## Screening crystals of space group P2/m by Young's modulus

Which crystal, of 12 crystals of space group P2/m, reaches a Young's modulus of 53.6 GPa, within 10.0 GPa? Candidates are calculated singly with PET-OMat-S in UPET 0.3.1.

Known values of the volume per atom, from earlier calculations:

```
candidate   volume per atom (Å³)
CoNi2RuSi8                 13.69
HfTa2N3                    11.07
W2Si3Ge                    14.10
MnFe2CoPd2                 13.51
LaVMo2                     20.10
Fe2Ni8PdPt                 11.81
Sn4Te2SeS                  29.47
ZrHf2C2N                   12.43
CoPd2Pt                    14.46
MnFe2CoNi2                 11.67
TiNb7N8                    10.90
MnFe2CoPt2                 13.51
```

Earlier results for crystals of space group P2/m suggest that a larger volume per atom usually comes with a lower Young's modulus. The search uses this. ZrHf2C2N comes first. Its Young's modulus is 412.4 GPa. Too high. Next comes Sn4Te2SeS, with a larger volume per atom of 29.47 Å³. Result: 57.2 GPa. The result lies within the tolerance, so this is the crystal being sought.